Goal: a band gap of 3.1 eV, within 0.1 eV, among 11 crystals that contain sulfur. One candidate per run, calculated with r2SCAN in VASP. Known mean atomic mass for all candidates:

```
candidate            mean atomic mass (u)
K2S (antifluorite)                     37
Hg3S (P6/mmm)                         158
Au2S (Pn-3m)                          142
Sn2S3 (P-3m1)                          67
PbS (wurtzite)                        120
Mg7ZnS8 (P1)                           31
As2S (P4/nmm)                          61
WS2 (Pn-3m)                            83
ZrS2 (fluorite)                        52
TeS2 (Pnnm)                            64
Na2S (antifluorite)                    26
```

Among crystals that contain sulfur, earlier results show that a higher mean atomic mass mostly goes with a smaller band gap. This guides the choice of candidates. Run 1: Hg3S, giving 0.0 eV. Too low. A candidate with a lower mean atomic mass is next, Sn2S3 (67 u), which gives 0.0 eV. This is too low, so the next candidate has a lower mean atomic mass: Na2S, with 26 u. It gives 3.1 eV. This is the crystal being looked for. The search ends after three runs.